The aim is to find, among 11 crystals of four elements, a crystal whose formation energy is -0.588 eV/atom to within 0.080 eV/atom. Candidates were calculated one after another using PBEsol in VASP.

The mean nearest-neighbour distance of each candidate is known from earlier calculations and is listed in the table below.

| candidate | structure | mean nearest-neighbour distance (Å) |
|---|---|---|
| Li6SbAsO8 | P2 | 1.938 |
| InNi3Cu3Bi | Pm | 2.551 |
| MgZn2SnO4 | Cm | 1.998 |
| Al8Sb4AsP3 | R3m | 2.461 |
| Lu6ZnSnC2 | P4/mmm | 2.529 |
| InAgSeS | R3m | 2.708 |
| Zr2HfTiO8 | Immm | 2.012 |
| Co3Cu2AgSn2 | Pmm2 | 2.556 |
| Ba3Ru2SnO9 | P-3m1 | 2.176 |
| Mg6P3Br2Cl | R32 | 2.601 |
| VPd3Pt2Si3 | Pm | 2.434 |

Earlier results for crystals of four elements show that those with a larger mean nearest-neighbour distance mostly have a higher formation energy. This tendency guides the choice of the next candidate. Starting with InNi3Cu3Bi, the result is 0.046 eV/atom. The next candidate is Al8Sb4AsP3, selected for its smaller mean nearest-neighbour distance of 2.461 Å, since the previous value was too high. Its result is -0.250 eV/atom. Linear estimate from the last two results: a mean nearest-neighbour distance of about 2.358 Å. The closest remaining candidate is VPd3Pt2Si3, at 2.434 Å. It gives -0.629 eV/atom. This is the crystal that was looked for, and the search concludes after three runs.